The task was to find which of 10 crystals that contain lead has a formation energy of −0.5016 eV/atom, within 0.0800 eV/atom. The formation energy was calculated for one candidate at a time with rev-vdW-DF2 in Quantum ESPRESSO. From earlier calculations, the volume per atom was available for every candidate:

```
candidate,structure,volume per atom (Å³)
Si4Ge4PbC,R3m,20.914
Hf3Ge2Pb3C4,P3m1,20.109
SnPbPF,Amm2,23.305
Pb4TeSe2S,Pm,30.410
SnPbBr4,R-3m,34.990
PbSb2Te4,R-3m,33.237
PbSe,zinc blende,40.034
SiPb7C8,P3m1,17.480
GePb3Se4,I4/mmm,27.745
SiPbC2,P-6m2,18.334
```

The candidates were ordered using a trend found in earlier results for crystals that contain lead: those with a larger volume per atom mostly had a lower formation energy. A first calculation for Hf3Ge2Pb3C4 returned 0.5085 eV/atom. With the result too high, the search moved to a larger volume per atom: Pb4TeSe2S (30.410 Å³), which gave −0.5279 eV/atom. The result met the target of −0.5016 eV/atom within the tolerance, so this was the crystal being sought.